The aim is the biaxial strain in the (001) plane that brings the band gap of YNbO4 (P2_1) to 2.515 eV, within 0.005 eV. Calculations with TPSS in VASP answer this. Computations were restricted to -3, -2, -1 and 0 %.

At -3 %, the first run yields 2.586 eV. With the first run at an end of the range and its value too high, the remaining candidates all lie on one side. -1 % comes next and yields 2.512 eV. The result matches the target of 2.515 eV within tolerance, and no further runs are needed. Between the runs, interpolation gives about -1.08 % for exactly 2.515 eV.